A target density of states near the Fermi level among crystals that contain iridium

Target: a density of states near the Fermi level of 0.747 states/eV per atom, within 0.020 states/eV per atom, among 8 crystals that contain iridium. Candidates are computed one by one using PBE in FLEUR. Relaxation of the structures was done earlier with LDA.

Each candidate with its known mean atomic mass:

```
candidate,structure,mean atomic mass (u)
Mn3AuIrMo3,Pm,105.23
NiIr2Si6,Immm,67.96
ZrInIr4,F-43m,162.49
ZrHgIr4,F-43m,176.78
V3Ir,Pm-3n,86.26
TaCuIr3W,R3m,167.50
Al4Ni2AgIr,P4/mmm,65.68
Co2IrSi6,P-3m1,53.18
```

Following earlier results for crystals that contain iridium, in which a higher mean atomic mass mostly came with a higher density of states near the Fermi level, the choice is made accordingly.

First up is Co2IrSi6: 0.313 states/eV per atom. Since the value is too low, we pick ZrInIr4 with its higher mean atomic mass (162.49 u) and obtain 0.758 states/eV per atom. ZrInIr4 meets the target with 0.758 states/eV per atom, after two runs.